# Finding the share of P replaced by N that gives TaNbP2 (C2) a chosen Debye temperature

We want the Debye temperature of TaNbP2 (C2) to come to 572.85 K, within 7.00 K, and ask which share of P replaced by N achieves this. The answer comes from PET-OMAD-S calculations in UPET. Only the settings 33.3, 66.7, 83.3 and 100 % are open to calculation, and no values in between can be tried.

Starting at 66.7 %, we find 505.91 K.

Too low, then. One point says nothing about direction, so we add a run at 100 % and obtain 606.45 K.

A linear estimate from the last two runs puts the target near 89 %. The nearest setting we can use is 83.3 %, and it gives 575.04 K.

This is within the tolerance, and the search ends here after three runs.

The table below lists all runs described above, in the order in which they were carried out.

```
share replaced (%)  elastic Debye temperature (K)
66.7                                       505.91
100                                        606.45
83.3                                       575.04
```